# Search over strain along [111] under uniaxial stress for a target volume per atom in Si (diamond)

Our aim was to locate the strain along [111] under uniaxial stress at which Si (diamond) has a volume per atom of 20.509 Å³, allowing a deviation of 0.020 Å³, and we did this through a series of PBE calculations in CP2K. Our runs are restricted to -1.6, -0.8, 0, +0.8 and +1.6 %, which means any answer must come from among these points.

The search opened with a run at -1.6 %, which gave 20.185 Å³. Since stretching a crystal usually gives it more volume, and the value found so far was too low, the search shifted to -0.8 %, where the result was 20.294 Å³. A straight line through the last two runs reaches the target at about +0.78 %. The nearest available setting is +0.8 %, and the run there gave 20.517 Å³. The run at +0.8 % gave 20.517 Å³, which satisfies the target of 20.509 Å³. In total the search took three runs.